### Searching crystals that contain yttrium for a target volume per atom

Aim of this experiment: find, among 10 crystals that contain yttrium, one with a volume per atom of 13.73 Å³ (tolerance 0.20 Å³). Method: PBE in VASP, one candidate after the other. The following table gives the known mean atomic mass of the candidates.

```json
[
  {"candidate": "YCr2Ni3", "structure": "P6/mmm", "mean atomic mass (u)": 61.5},
  {"candidate": "Y2SiGeO7", "structure": "Cm", "mean atomic mass (u)": 35.5},
  {"candidate": "YZr2Al3Ni3", "structure": "Ima2", "mean atomic mass (u)": 58.7},
  {"candidate": "YGa2InN4", "structure": "Pmm2", "mean atomic mass (u)": 49.9},
  {"candidate": "Y2Mn12As7", "structure": "P-3", "mean atomic mass (u)": 64.8},
  {"candidate": "KYHf2O6", "structure": "P4/mmm", "mean atomic mass (u)": 58.1},
  {"candidate": "Y2Sc3Al2InN8", "structure": "Pmm2", "mean atomic mass (u)": 37.1},
  {"candidate": "Y3Sc3GaN7", "structure": "R3m", "mean atomic mass (u)": 40.7},
  {"candidate": "Y2Co11Ni6", "structure": "R-3m", "mean atomic mass (u)": 62.0},
  {"candidate": "Y2PTe2S", "structure": "P-3m1", "mean atomic mass (u)": 82.7}
]
```

The choice is guided by earlier results for crystals that contain yttrium. In those, crystals with a higher mean atomic mass mostly show a larger volume per atom.

The first calculation, for YCr2Ni3, gives 14.72 Å³. Since we are above the target, we move to a lower mean atomic mass. KYHf2O6, at 58.1 u, gives 13.68 Å³. Hence this crystal is the one we set out to find, and the search ends.